Searching among crystals that contain gallium for a crystal with a chosen maximum zone-centre phonon frequency without LO shift

Which of 9 crystals that contain gallium has a maximum zone-centre phonon frequency without LO shift of 318.2 cm⁻¹, to within 20.0 cm⁻¹? The maximum zone-centre phonon frequency without LO shift is calculated for one candidate after another with PET-OMat-S+D3(BJ) in UPET. Listed here is volume per atom for the candidates, as found in earlier calculations.

| candidate | structure | volume per atom (Å³) |
|---|---|---|
| GaIn5Se5S | Cm | 28.069 |
| Al4GaAs5 | Imm2 | 22.809 |
| Ga2TeS2 | I4_1md | 25.000 |
| GaIn3Se4 | P2_1/m | 28.208 |
| GaInBiAs | R3m | 30.288 |
| GaCuO2 | R-3m | 11.107 |
| Al2Ga4Sb3As3 | P3m1 | 25.752 |
| AlGa2P2N | Cm | 16.771 |
| GaIn4Sb2P3 | Cm | 27.725 |

For crystals that contain gallium, earlier results indicate that maximum zone-centre phonon frequency without LO shift mostly falls where volume per atom is larger. The search uses this to pick candidates.

1. The search begins with Ga2TeS2, which gives 378.6 cm⁻¹.
2. Since the result is above the target, GaIn4Sb2P3 is chosen next for its larger volume per atom of 27.725 Å³. Its result is 333.3 cm⁻¹.

Here the result is within the tolerance around the target 318.2 cm⁻¹, so this is the crystal sought.